Target: mean nearest-neighbour distance of Si8Ge3Sn (Cm) equal to 2.39 Å ± 0.02 Å, varying the share of Ge replaced by C. Method: r2SCAN, run in the unnamed plane-wave code. The set of permitted settings is restricted to 0, 33.3, 66.7 and 100 %.

Run 1: at 66.7 %, result 2.13 Å. Result below target, direction unknown. Second run at 0 %: 2.38 Å. The tolerance is met, and no further runs are needed. The search took two runs.